**The uniaxial stress of GaSe (P6_3/mmc) as a function of the strain along [1-100] under uniaxial stress**

This search aims to find the strain along [1-100] under uniaxial stress at which GaSe (P6_3/mmc) attains a uniaxial stress of -1.3 GPa, to within 0.1 GPa, using PET-OMat-S+D3(BJ) calculations in UPET 0.3.1. Runs were possible at -1.5, -0.75, +0.75 and +1.5 % and at no other settings, which limits the question to these points.

The first run, at +1.5 %, gives 1.2 GPa. The value so far was too high. Because more stretching needs more tensile stress, the next run used +0.75 %, which gave 0.6 GPa. Drawing a straight line through the last two results places the target near -1.62 %. The run at -1.5 %, the nearest possible setting, gives -1.3 GPa. That is close enough to the target of -1.3 GPa, and the search is complete after three runs.